## Density of CeCu2Ge2 (I4/mmm) as a function of biaxial strain in the (001) plane

At which biaxial strain in the (001) plane does the density of CeCu2Ge2 (I4/mmm) reach 7.782 g/cm³, within 0.008 g/cm³? This is determined by calculations with PET-OMat-S in UPET. No settings other than 0, +0.75, +1.5 and +2.25 % were considered in the calculations.

First, a run at +2.25 % is performed, giving 7.621 g/cm³. The next run used +0.75 %, which gave 7.721 g/cm³. This setting was chosen on the side indicated by physics, since stretching a crystal usually lowers its density and the preceding value was too low.

A straight line through the last two runs reaches the target at about -0.17 %. The nearest available setting is 0 %, which gives 7.779 g/cm³. This value lies within the tolerance, so the search was concluded after three runs.

The following table lists every run described above, in the order of execution.

```
strain (%)  density (g/cm³)
2.25                  7.621
0.75                  7.721
0                     7.779
```